## On the biaxial strain in the (001) plane required for a given density of ZrAlB4 (Pmmm)

At what biaxial strain in the (001) plane does the density of ZrAlB4 (Pmmm) reach 4.818 g/cm³, to within 0.010 g/cm³? This question is addressed here by calculations with PBE in GPAW 26.7.0. The set of settings at which calculations were possible is limited to -1, 0, +1 and +2 %.

The first calculation, at +2 %, gives 4.593 g/cm³. The search has so far produced a value that is too low. As stretching a crystal usually lowers its density, the next run is made at +1 %, which returns 4.667 g/cm³.

A straight line through the preceding two runs meets the target at approximately -1.0 %. Since -1 % is the nearest setting available, the calculation is made there, giving 4.817 g/cm³. The result is therefore within the tolerance, and the search concludes.